**Target density search across crystals that contain tellurium**

We go through 13 crystals that contain tellurium one at a time, computing the density with PET-OMat-S in UPET, until one lands within 0.10 g/cm³ of 4.21 g/cm³.

The mean atomic mass is already known for every candidate:

| candidate | structure | mean atomic mass (u) |
|---|---|---|
| Rb2Te | antifluorite | 100 |
| Ga2Tl2Te3Se | Pma2 | 126 |
| Al2TeS2 | I4_1md | 49 |
| TaCu3Te2S2 | Cmm2 | 86 |
| CdAg2SiTe4 | Aem2 | 108 |
| Pb5TeS4 | R-3m | 129 |
| In2GeTe | I-42d | 107 |
| CdTe | R3m | 120 |
| Mg2Zn2TeSe3 | R3m | 68 |
| MnCdTe2 | P4/mmm | 106 |
| Zn2Cd2Te2SeS | Pmm2 | 90 |
| Ge4SnTe3Se2 | I4mm | 95 |
| Li2VTe2 | P-4m2 | 64 |

Within crystals that contain tellurium, earlier results show that a higher mean atomic mass mostly means a higher density. The search relies on this rule for these crystals only.

Li2VTe2 goes first, with a density of 3.98 g/cm³.

Below target, so a higher mean atomic mass is next: Mg2Zn2TeSe3 (68 u) gives 4.19 g/cm³.

This crystal is the one the search looks for, so it stops here.